For Cs4Ge3S3 (Fmm2), the pressure is sought at which the lattice parameter b equals 10.39 Å within a tolerance of 0.01 Å. The calculations use r2SCAN in VASP. At settings other than 0, 0.5, 1 and 1.5 GPa, no runs could be done.

The first run, at 1.5 GPa, gives 10.16 Å.

The current result is too low, and pressure usually shortens the lattice parameters. This fixes the side on which the next setting is chosen. At 1 GPa the calculation gives 10.23 Å.

A straight line fitted through the two latest points meets the target near −0.14 GPa. The closest setting available, 0 GPa, yields 10.39 Å.

The result therefore agrees with the target of 10.39 Å within the tolerance, and no further run is needed.